Locating the pressure at which KBr (rock salt) attains a required melting point

At which pressure does the melting point of KBr (rock salt) come to 1315.60 K within 20.00 K? This was determined from a series of r2SCAN calculations performed with VASP. A machine-learned potential gave a first melting point, which was then corrected to r2SCAN. Runs are available at 0, 1, 2 and 4 GPa and at no other settings.

We began at 0 GPa, which yields 893.22 K. An undershoot at the very first run, which used the outermost setting, leaves a single direction open. Moving one step in that direction, to 2 GPa, gives 1263.88 K. The last step went in the right direction but not far enough, so the next run was made further on, at 4 GPa. It gives 1328.14 K. With the target of 1315.60 K now matched within the tolerance, the search ends after three runs.